**Finding the biaxial strain in the (11-20) plane at which Zn3Cd2Te2S3 (R3m) has the in-plane stress we want**

Take Zn3Cd2Te2S3 (R3m). We change its biaxial strain in the (11-20) plane until the in-plane stress is 0.891 GPa, within 0.090 GPa. The calculations are PBEsol, done in VASP. There are runs at -1, -0.5, +0.5 and +1 %. Those are the only settings we can use.

We start at -0.5 %. The result is -0.428 GPa.

Right now we are too low. From physics, more stretching needs more tensile stress. So the next run should use +1 %. That run gives 0.896 GPa.

That is close enough to the target. The search took two runs.

For exactly 0.891 GPa, interpolation between the runs points to about +0.994 %.